We look among 13 crystals that contain nitrogen for one with a band gap of 4.1 eV, within 0.2 eV. The band gap is calculated with RPBE in VASP 6.6.1, one candidate after another. The crystal structures used here had been relaxed beforehand with PBEsol.

For every candidate we already know the mean atomic mass, as given in the following table.

| candidate | mean atomic mass (u) |
|---|---|
| HfTiN (Cmmm) | 80.12 |
| AlN (wurtzite) | 20.49 |
| ScInN2 (C2/m) | 46.95 |
| YScIn2N4 (P3m1) | 52.44 |
| NbN (P-62m) | 53.46 |
| Zr2HfN3 (P-6m2) | 67.16 |
| MgSiN2 (Pna2_1) | 20.10 |
| Ti2NbVN4 (R3m) | 36.95 |
| Ba10Br4N5Cl (R-3m) | 89.92 |
| Mo2N (R-3m) | 68.64 |
| Y6ScGaN8 (C2/m) | 47.51 |
| Sc5InN6 (C2/m) | 35.30 |
| SiGe4SnN8 (Pm) | 39.24 |

Earlier results for crystals that contain nitrogen show that those with a higher mean atomic mass mostly have a smaller band gap. We use this to guide the choice among the candidates.

We begin with HfTiN, whose band gap comes out at 0.0 eV. The result lies below the target, and we therefore turn to a crystal with a lower mean atomic mass: AlN, whose mean atomic mass is 20.49 u. It gives 4.2 eV. This is close enough to the target of 4.1 eV, so this is the crystal we set out to find.